**Exercise: choosing among crystals that contain boron by density**

Exercise: which of 13 crystals that contain boron has a density of 4.46 g/cm³, within 0.07 g/cm³? The density is calculated with PET-MAD-S 1.6 in UPET 0.3.1, one candidate at a time.

For each candidate, the mean atomic mass is given:

\begin{tabular}{lr}
\hline
candidate & mean atomic mass (u) \\
\hline
TiB2 (P6/mmm) & 23.16 \\
LaRu3B2 (P6/mmm) & 77.29 \\
Sc2BN3 (P4/mmm) & 23.79 \\
AlGaInBSb4 (Cm) & 88.67 \\
AlInB2N4 (Cm) & 27.43 \\
VGe2B (P3m1) & 51.75 \\
VB2 (P6/mmm) & 24.19 \\
ScGa2BN4 (Pm) & 31.41 \\
B3SbAs2 (Imm2) & 50.67 \\
InBAsP (Pmn2\_1) & 57.88 \\
AlGaB2As4 (P-42m) & 52.25 \\
Sc3Al2BN6 (Amm2) & 23.64 \\
Ga2InB3As2P4 (P1) & 46.70 \\
\hline
\end{tabular}

Guide: in earlier results for crystals that contain boron, the density is mostly higher where the mean atomic mass is higher. We start with VGe2B: 5.67 g/cm³. Too high, so the next pick has a lower mean atomic mass: AlInB2N4, 27.43 u, giving 4.55 g/cm³. Linear estimate from the last two results: a mean atomic mass of about 25.48 u. The closest remaining candidate is VB2, at 24.19 u. It gives 5.20 g/cm³. The result for VB2 moved away from the target, against the rule of thumb, so mean atomic mass is not all that counts. The search goes on. To bring the value down, we choose a lower mean atomic mass. TiB2 has 23.16 u and gives 4.50 g/cm³. Its value matches 4.46 g/cm³ within the tolerance, so this is the crystal looked for.